Searching crystals of space group F-43m for a crystal of given formation energy

The task is to find which of 12 crystals of space group F-43m reaches a formation energy of −0.816 eV/atom ±0.080 eV/atom. Candidates are run one by one with AM05 in Quantum ESPRESSO.

The table gives the mean atomic mass, known beforehand for all candidates.

| candidate | mean atomic mass (u) |
|---|---|
| Li2HgSn | 83.30 |
| LiScRhSb | 69.14 |
| LiYRhSb | 80.13 |
| HfSi5N8 | 30.78 |
| TiGeO4 | 30.75 |
| TiCO4 | 20.65 |
| TiAlFeCo | 47.41 |
| Si5GeN8 | 23.22 |
| TiInFeCo | 69.37 |
| ZrTiO4 | 33.85 |
| TiGaFeCo | 58.09 |
| TiSnO4 | 38.43 |

Among crystals of space group F-43m, those with a higher mean atomic mass have mostly had a higher formation energy in earlier results. That guides which candidate to try.

1. The first candidate is HfSi5N8, with a formation energy of −1.005 eV/atom.
2. As the value fell short of the target, ZrTiO4, whose mean atomic mass is higher at 33.85 u, was calculated next and gave −3.071 eV/atom.
3. ZrTiO4 breaks the rule of thumb and moves away from the target. The mean atomic mass isn't everything. As the value fell short of the target, Li2HgSn, whose mean atomic mass is higher at 83.30 u, was calculated next and gave −0.356 eV/atom.
4. A linear estimate from the last two points gives a mean atomic mass of about 74.92 u. LiYRhSb (80.13 u) is nearest and gives −0.839 eV/atom.

This crystal fits, so the search stops.